# Finding the pressure that gives Ti2InN (P6_3/mmc) the wanted lattice parameter a

Here's a search for the pressure at which Ti2InN (P6_3/mmc) has a lattice parameter a of 3.0285 Å (tolerance 0.0050 Å). All runs are SevenNet-l3i5, done in SevenNet 0.13.0. For reference, the setup only allows runs at 0, 3, 6, 9 and 12 GPa.

I started at 3 GPa and got 3.0758 Å.

The value so far is too high. Since pressure usually shortens the lattice parameters, the next setting to try is 6 GPa, which gave 3.0518 Å.

A straight line through the last two runs hits the target at about 8.9 GPa. The nearest setting available is 9 GPa, which gives 3.0295 Å.

Good enough, as it's inside the tolerance, and the search ends there.

For reference, this table lists every run from above in the order they were done.

```
pressure (GPa)   a (Å)
3               3.0758
6               3.0518
9               3.0295
```